At which biaxial strain in the (010) plane does In5Ag4Au3 (Cm) reach a volume per atom of 20.37 Å³, within 0.02 Å³? This is determined by calculations with r2SCAN in VASP 6.6.1. The permitted settings are -2.25, -1.5, -0.75 and 0 %. No other values can be requested.

Run 1: −1.5 %, result 19.99 Å³. The current value is too low. Since stretching a crystal usually gives it more volume, the next setting is −0.75 %, which gives 20.17 Å³.

From the last two points, a straight line predicts the target at about +0.08 %. Running at 0 %, the nearest available value, gives 20.36 Å³. This is within the tolerance, and the search ends.